Search over pressure for a target density of YRu2Si2 (I4/mmm)

The target was a density of 7.100 g/cm³, within 0.020 g/cm³, for YRu2Si2 (I4/mmm), to be reached by choosing the pressure. The calculations were done with PBEsol in the unnamed plane-wave code. The settings open to the runs were limited to 0, 4, 8 and 12 GPa.

The starting point was 4 GPa, where the value came out as 7.256 g/cm³.

The last value was too high. The next setting, 0 GPa, was taken from the side indicated by the fact that pressure raises the density, and the run gave 7.090 g/cm³.

That value was close enough to 7.100 g/cm³, and the search stopped there, having taken two runs.